Which of 13 crystals of four elements has a minimum direct gap of 0.835 eV, within 0.080 eV? To find out, the minimum direct gap was calculated for one candidate after another with PBEsol in VASP. The table below lists the volume per atom of each candidate, taken from earlier calculations.

| candidate | volume per atom (Å³) |
|---|---|
| Ti2GePbO6 (P4/mmm) | 11.69 |
| Li4YVO6 (C2) | 9.42 |
| Ba2TaAlO6 (P4/mmm) | 12.83 |
| LaZnPO (R-3m) | 17.93 |
| Mg2Hg2TeSe3 (Pm) | 28.99 |
| BeAg2SnS4 (I-4) | 20.55 |
| Ag5S4NCl2 (Amm2) | 18.98 |
| KLaTi2O6 (Amm2) | 11.79 |
| ScNb2GaO8 (C222) | 12.68 |
| ZnCd2Te2Se (P3m1) | 30.07 |
| HfSi2GeO8 (Imm2) | 9.43 |
| Y6ScBN8 (P2/m) | 13.02 |
| Al5B2As5P2 (R3m) | 19.54 |

The choice of candidates was guided by earlier results for crystals of four elements, in which a larger volume per atom is mostly accompanied by a smaller minimum direct gap.

The calculation for ZnCd2Te2Se, the first candidate, gives 0.343 eV. The value is below the target, so the next candidate has a smaller volume per atom. This is Mg2Hg2TeSe3 (28.99 Å³), which gives 0.158 eV. Contrary to the rule of thumb, Mg2Hg2TeSe3 is further from the target, so other factors besides the volume per atom must play a part. The search continues. Since the result is too low, I moved to BeAg2SnS4, whose volume per atom is smaller at 20.55 Å³, and this gives 0.868 eV. Since this is within the tolerance, the search ended here with the crystal that was being looked for, having needed three runs.